The task is to find the biaxial strain in the (0001) plane at which Ga2InP3 (P3m1) has a band gap of 0.882 eV, to within 0.004 eV. Calculations with PBEsol, performed in VASP, provide the answer. Each run must use one of the following settings: 0, +0.5, +1 and +1.5 %.

At 0 %, the calculation yields 0.938 eV.

An initial value above the target, obtained at the limit of the range, left settings on only one side to try. Next was +1 %: 0.881 eV.

Since this is within the tolerance, the search is complete.